Among 8 crystals of four elements, we look for one with a formation energy of 0.32 eV/atom, within 0.04 eV/atom. Each candidate is calculated in turn with PBEsol in VASP 6.6.1. Below, the mean atomic mass is listed for each candidate. These values are already known.

```
candidate	structure	mean atomic mass (u)
Nb3Co6AgW3	Cm	99.4
EuZn2AsP	P3m1	77.7
Ta2W3MoC6	Cm	90.1
Cd2SiSnAs4	Aem2	83.9
YScIn2N4	I-4m2	52.4
BeSnPbSe3	P3m1	95.3
Ga3InBBi5	R3m	138.0
YAlGa2N4	I-4	38.9
```

For crystals of four elements, previous calculations show a trend: the mean atomic mass and the formation energy mostly rise together. A higher mean atomic mass therefore suggests a higher formation energy. For YAlGa2N4, calculated first, the result is -0.97 eV/atom. The last value is too low. A higher mean atomic mass points to Ga3InBBi5, at 138.0 u, which gives 0.30 eV/atom. Its value matches the target of 0.32 eV/atom within the tolerance, so this is the crystal the search looked for.